There are 10 crystals that contain oxygen to choose from, and the one wanted has a minimum direct gap of 10.8 eV, to within 0.2 eV. Its minimum direct gap is found by calculations with G0W0@PBEsol in VASP, done for one candidate after another. The crystal structures used here had been relaxed beforehand with a different method, r2SCAN. The table below lists the known mean atomic mass for each of the candidates.

| candidate | structure | mean atomic mass (u) |
|---|---|---|
| HgPt3O6 | Cmmm | 88.2 |
| KNO3 | R3m | 20.2 |
| AgGeBO4 | I-4 | 36.5 |
| SrZrAl2O6 | R32 | 32.9 |
| AgSnBO4 | I-4 | 43.1 |
| TiSi2O6 | C2 | 22.2 |
| BPO4 | I-4 | 17.6 |
| ZrTiPb2O6 | P4/mmm | 64.9 |
| AgSiBO4 | I-4 | 30.1 |
| SrO | rock salt | 51.8 |

Among crystals that contain oxygen, the minimum direct gap has mostly been found to decrease as the mean atomic mass becomes higher in earlier results, so this helped decide which candidate to try next. The first calculation is for HgPt3O6 and gives 0.9 eV. This is too low, so the next candidate has a lower mean atomic mass: BPO4, with 17.6 u. It gives 10.8 eV. This matches the target of 10.8 eV within the tolerance, so the search among the crystals ends here.